This section seeks, among 11 crystals that contain carbon, one whose minimum direct gap is 1.77 eV within 0.03 eV. Each candidate is calculated in turn with HSE03 in the unnamed plane-wave code. Before these calculations, all structures were relaxed with PBE.

The following table gives the known mean atomic mass of every candidate.

| candidate | mean atomic mass (u) |
|---|---|
| SnC (P6_3mc) | 65 |
| SnC (zinc blende) | 65 |
| ZrSiC2 (P3m1) | 36 |
| TiSi3C4 (P3m1) | 23 |
| HfSi3C4 (P3m1) | 39 |
| HfSiC2 (P3m1) | 58 |
| LiCuB2C2 (P-3m1) | 19 |
| ZrSi3C4 (P3m1) | 28 |
| SnC (R3m) | 65 |
| CO2 (P4_12_12) | 15 |
| SnC (wurtzite) | 65 |

Earlier results for crystals that contain carbon show that those with a higher mean atomic mass mostly have a smaller minimum direct gap. This guides the choice among the candidates.

1. The first candidate is SnC (wurtzite), with a minimum direct gap of 1.44 eV.
2. Next comes HfSiC2, chosen for its lower mean atomic mass of 58 u because the last result was too low, and it yields 1.26 eV.
3. The result for HfSiC2 moved away from the target, against the rule of thumb, so mean atomic mass is not all that counts. The search continues. Since the value is too low, a crystal with a lower mean atomic mass is chosen next. This is HfSi3C4, with 39 u, and it gives 1.76 eV.

With this result inside the tolerance, the search among crystals ends after three runs.